Search for the biaxial strain in the (001) plane at which Fe4TeSe3 (Pmm2) reaches a given mean nearest-neighbour distance

At which biaxial strain in the (001) plane does the mean nearest-neighbour distance of Fe4TeSe3 (Pmm2) reach 2.4546 Å, within 0.0010 Å? Calculations with PBEsol in VASP 6.6.1 answer this. Only the settings -1, 0, +1 and +2 % are available for runs.

Starting at 0 %, the result is 2.4442 Å.

The value is too low, and stretching a crystal usually moves its atoms apart. The next setting is therefore +1 %, with a result of 2.4552 Å.

That is close enough to 2.4546 Å, and no further runs are made.